Calculations with SevenNet-l3i5 in SevenNet 0.13.0 are used to identify which of 10 crystals of space group R3m that contain oxygen reaches a density of 4.87 g/cm³, within 0.20 g/cm³. The candidates are treated one at a time. Each candidate's mean atomic mass is known from the outset and appears in the table below.

| candidate | mean atomic mass (u) |
|---|---|
| ZnAlInO4 | 38.74 |
| MgScGa3CdO8 | 37.06 |
| HgSiSnO | 90.85 |
| ZrNbPb2O6 | 69.45 |
| CoPtSeO | 87.25 |
| CoPdSO | 53.35 |
| Zn3SiO5 | 33.80 |
| Sc2CO | 29.48 |
| NaCNO | 16.25 |
| ScInCdO4 | 48.03 |

Earlier results for crystals of space group R3m that contain oxygen show that those with a higher mean atomic mass mostly also have a higher density, and this guides the choice among the candidates. The first candidate is Sc2CO, whose density comes out as 3.30 g/cm³. The last result lies below the target, which points to a crystal with a higher mean atomic mass. CoPdSO, at 53.35 u, produces 6.69 g/cm³. Linear estimation gives a mean atomic mass of about 40.53 u for the target. Among the candidates left, ZnAlInO4 lies nearest at 38.74 u, and its result is 5.53 g/cm³. A linear estimate from the last two results gives a mean atomic mass of about 30.43 u. Zn3SiO5 is nearest among those left. Its mean atomic mass is 33.80 u, and it gives 4.76 g/cm³. That matches the target of 4.87 g/cm³, so this crystal is the one being looked for.